Using the unnamed code with r2SCAN+SOC, runs at several values of the pressure are made until the density of states near the Fermi level of InBSb2 (P3m1) is within 0.001 states/eV per atom of 0.200 states/eV per atom. Runs are available only at the following settings: 0, 1.5, 3, 4.5 and 6 GPa.

At 4.5 GPa, the starting point, the result is 0.208 states/eV per atom. Too high so far. To find out which way to move, a second run is done at 3 GPa, with a result of 0.203 states/eV per atom. Drawing a straight line through the last two results puts the target near 2.1 GPa. The closest setting on offer is 1.5 GPa, and it gives 0.200 states/eV per atom. This result is close enough to the target of 0.200 states/eV per atom, and the search stops after three runs.

All runs from this section are collected below, in the order in which they were made.

```
pressure (GPa)  DOS within 0.2 eV of the Fermi level (states/eV per atom)
4.5                                                                 0.208
3                                                                   0.203
1.5                                                                 0.200
```